### Which of the crystals that contain gallium has the wanted elastic constant C33

Which of 9 crystals that contain gallium has an elastic constant C33 of 107.4 GPa, within 5.0 GPa? The elastic constant C33 is calculated for one candidate at a time, with PET-OMat-S in UPET 0.3.1. Known formation energies from earlier calculations, listed by candidate:

| candidate | formation energy (eV/atom) |
|---|---|
| Sc4Ga2PtIr (R-3m) | -0.8512 |
| Y4AlGa3N8 (P3m1) | -0.9954 |
| Ga4InSb3N2 (R3m) | 0.1479 |
| Ga3In3Sb2As4 (P3m1) | -0.1820 |
| Ga4InSb3P2 (R3m) | -0.1777 |
| Ga4InSb3As2 (R3m) | -0.1838 |
| Sr2GaAsN4 (P4mm) | -0.3216 |
| YGaN2 (R3m) | -0.8307 |
| Ga3In2As4P (I-4m2) | -0.2805 |

Among crystals that contain gallium, a higher formation energy mostly goes with a lower elastic constant C33. This is known from earlier results. The search uses it to pick candidates.

The search starts with Sr2GaAsN4, which gives 185.8 GPa. The result is above the target. Ga4InSb3N2 has a higher formation energy (0.1479 eV/atom) and is tried next. It gives 106.3 GPa. This crystal fits. The search is complete after two runs.